### Finding the share of Ta replaced by Mo that gives TaC (rock salt) a target volume per atom

This search asks at which share of Ta replaced by Mo the volume per atom of TaC (rock salt) reaches 11.180 Å³, within 0.040 Å³. r2SCAN calculations in VASP answer it. For this question, the data set offers runs at 0, 25, 50, 75 and 100 % and nowhere else.

The first run, at 75 %, gives 10.595 Å³. Too low, but one run leaves the direction unknown. We therefore run at 50 %, which yields 10.785 Å³. We keep the direction and extend the step to 0 %, which returns 11.155 Å³. This lies within the tolerance, so the search stops.

The table below gives each run in the sequence in which it took place.

\begin{tabular}{lr}
\hline
share replaced (\%) & volume per atom (Å³) \\
\hline
75 & 10.595 \\
50 & 10.785 \\
0 & 11.155 \\
\hline
\end{tabular}